Which of 10 crystals that contain tellurium has a formation energy of -0.153 eV/atom, within 0.030 eV/atom? The formation energy is calculated with PBEsol in the unnamed plane-wave code, one candidate at a time.

The mean atomic mass of each candidate is known beforehand. The values are:

| candidate | structure | mean atomic mass (u) |
|---|---|---|
| Zn5Cd5Te8S2 | Cm | 99 |
| SrMnTeO6 | P312 | 41 |
| CdPb2Te2Se | I4/mmm | 143 |
| Tl2HgSiTe4 | I-42m | 143 |
| Al3GaTe2S4 | Cm | 53 |
| Sc2Ge2Te4Se | Cm | 92 |
| Ta4FeTe4Se4 | F-43m | 124 |
| GeBi2Te2Se2 | Imm2 | 129 |
| Tl4TeSeC2 | R3m | 131 |
| PtTeSe | Cm | 134 |

The choice is guided by a trend seen in earlier results for crystals that contain tellurium: where the mean atomic mass is higher, the formation energy is mostly higher.

The calculation for Al3GaTe2S4, the first candidate, gives a formation energy of -0.791 eV/atom.

The result is below the target. The next candidate should have a higher mean atomic mass, and Sc2Ge2Te4Se (mean atomic mass 92 u) gives -0.743 eV/atom.

The value is too low. Moving to a higher mean atomic mass, we calculate GeBi2Te2Se2, whose mean atomic mass is 129 u, and obtain -0.141 eV/atom.

This matches the target of -0.153 eV/atom within the tolerance. The crystal sought has been found.